Sr2ZrHfO6 (I4/m): adjusting biaxial strain in the (001) plane to reach a wanted mean nearest-neighbour distance

To see at which biaxial strain in the (001) plane Sr2ZrHfO6 (I4/m) attains a mean nearest-neighbour distance of 2.208 Å, within 0.001 Å, we run a sequence of calculations with MACE-MPA-0 in MACE 0.3.16. We should keep in mind that runs can only be made at the following settings: -0.8, 0, +0.8 and +1.6 %.

A first run at 0 % yields 2.200 Å. The value so far is too low. Since stretching a crystal usually moves its atoms apart, the next setting should lie on the side this indicates, and so we take +0.8 %, which gives 2.204 Å. Treating the last two runs as lying on a straight line, the target falls at about +1.60 %. At +1.6 %, the nearest available setting, we find 2.208 Å. This result is within the tolerance, so the search is finished.

In order of execution, the runs discussed so far are summarised below.

```
strain (%)  mean nearest-neighbour distance (Å)
0                                         2.200
0.8                                       2.204
1.6                                       2.208
```